Finding a crystal with a chosen maximum zone-centre phonon frequency without LO shift among crystals with the cubic perovskite structure

Which of 12 crystals with the cubic perovskite structure has a maximum zone-centre phonon frequency without LO shift of 499 cm⁻¹, within 20 cm⁻¹? I calculate the maximum zone-centre phonon frequency without LO shift candidate by candidate with CHGNet 0.3.0 in the chgnet package. From earlier calculations I already have the bulk modulus for every candidate:

| candidate | bulk modulus (GPa) |
|---|---|
| CsGeBr3 | 21 |
| MgVO3 | 183 |
| MgCrO3 | 147 |
| CsGeI3 | 20 |
| BaZrO3 | 149 |
| MgTaO3 | 184 |
| MgSnO3 | 198 |
| CaSnO3 | 185 |
| CsGeCl3 | 31 |
| SrSnO3 | 158 |
| BaSnO3 | 119 |
| SnPbO3 | 137 |

Guide for the search: among crystals with the cubic perovskite structure, earlier results show that a higher bulk modulus mostly comes with a higher maximum zone-centre phonon frequency without LO shift. For the first candidate, CsGeCl3, the result is 90 cm⁻¹. With the result below the target, I go to a higher bulk modulus and calculate MgCrO3 (147 GPa). It gives 539 cm⁻¹. From a straight line through the previous two points, I expect the target at a bulk modulus of roughly 137 GPa. I calculate SnPbO3 (137 GPa), the nearest one left, and obtain 544 cm⁻¹. The result for SnPbO3 went against the expected direction, so the bulk modulus is not all that matters. I carry on with the search. Since the result exceeds the target, I choose BaSnO3, with a lower bulk modulus of 119 GPa. It yields 512 cm⁻¹. This is the crystal sought. The search is complete.